**A search among crystals of space group P4/mmm that contain fluorine for a chosen effective electron mass**

In this section, 12 crystals of space group P4/mmm that contain fluorine were searched for one with an effective electron mass of 0.54 mₑ to within 0.01 mₑ. The runs were made one after another with PBEsol in Quantum ESPRESSO.

The band gap of each candidate was known from earlier calculations and is listed in the following table.

```
candidate  band gap (eV)
MgCdF4             3.782
YBi2O4F            1.115
Rb2MgZnF6          4.500
Li2ClF             6.383
Al2InF9            4.452
BaCdF4             3.843
Rb2ClF             4.777
K2ClF              5.109
RbKF2              5.675
BaSrF4             6.484
SrCdF4             3.946
CsRbClF            4.498
```

Among crystals of space group P4/mmm that contain fluorine, a larger band gap had mostly gone with a larger effective electron mass in earlier results. The choice of candidates followed this trend.

1. Starting with BaCdF4, the calculation gave 0.49 mₑ.
2. The result fell short of the target, and a candidate with a larger band gap was chosen, Rb2MgZnF6 at 4.500 eV. This gave 0.52 mₑ.
3. A straight line through the last two results put the target at a band gap of about 4.938 eV. Of the candidates left, Rb2ClF came nearest, at 4.777 eV, and it gave 0.46 mₑ.
4. With Rb2ClF, the search moved away from the target, contrary to the rule of thumb. The band gap clearly did not account for everything, and the search continued. Since the result was too low, the search moved to RbKF2, a crystal with a larger band gap of 5.675 eV. Its value was 0.50 mₑ.
5. Too low a value led to Li2ClF, whose band gap of 6.383 eV was larger. The calculation gave 0.54 mₑ.

This crystal matched the target, and the search was complete after five runs.